To find the pressure that brings the band gap of Ti3SnPb2O9 (P4/mmm) to 1.36 eV (within 0.01 eV), I ran a series of PBE calculations with GPAW. Only the following settings are available for the runs: 0, 2, 4 and 8 GPa.

The first run, at 4 GPa, gives 1.32 eV. Too low, but a single run doesn't show the trend. A second run at 2 GPa gives 1.34 eV. The linear estimate through the last two runs is about 0.0 GPa. Running the nearest setting, 0 GPa, gives 1.36 eV. That meets the target within the tolerance, and the search ends here.